This section looks for a refractive index of 1.833, within 0.020, among 13 crystals that contain barium. We compute the refractive index of each candidate separately, with PBE in VASP 6.6.1.

The table below gives the band gap of every candidate. These values come from earlier calculations.

| candidate | structure | band gap (eV) |
|---|---|---|
| BaSrZr2O6 | I4mm | 3.3 |
| Ba2ZrPbO6 | Fm-3m | 1.9 |
| BaSrZr2O6 | Amm2 | 3.2 |
| BaSrHf2O6 | P4/mmm | 3.6 |
| BaBrCl | P4/nmm | 4.4 |
| BaHCl | P4/nmm | 3.5 |
| BaBrF | P4/nmm | 4.9 |
| BaSrTe2 | P4/mmm | 1.7 |
| BaLiF3 | cubic perovskite | 6.7 |
| BaCaHf2O6 | P4/mmm | 3.6 |
| BaSrHf2O6 | I-42m | 3.8 |
| Ba2TaGaO6 | P4/mmm | 1.2 |
| BaSrHf2O6 | Imm2 | 3.8 |

For crystals that contain barium, a larger band gap mostly goes with a lower refractive index. The search uses this trend to pick candidates. For BaSrTe2, the first candidate, the refractive index is 2.439. Too high. The next candidate should have a larger band gap. BaBrF, at 4.9 eV, gives 1.790. By a straight line through the last two results, the target needs a band gap of about 4.7 eV. We pick BaBrCl, whose band gap of 4.4 eV is closest. It gives 1.839. This meets the target of 1.833, so the search ends here.